## Zn4SeS3 (Cm): finding the thickness of a film with (010) faces that gives a chosen electron affinity

For Zn4SeS3 (Cm), the electron affinity depends on the thickness of a film with (010) faces. Runs with PBEsol in Quantum ESPRESSO are used to find where it equals 3.554 eV, within 0.020 eV. Runs are possible at 3.8, 5.8, 7.7 and 9.6 Å and at no other setting.

The first run, at 5.8 Å, gives 3.482 eV.

The result lies below the target. A single run cannot reveal the trend, so the next run is at 7.7 Å. The value there is 3.546 eV. The result falls within the tolerance around the target. The search is complete after two runs.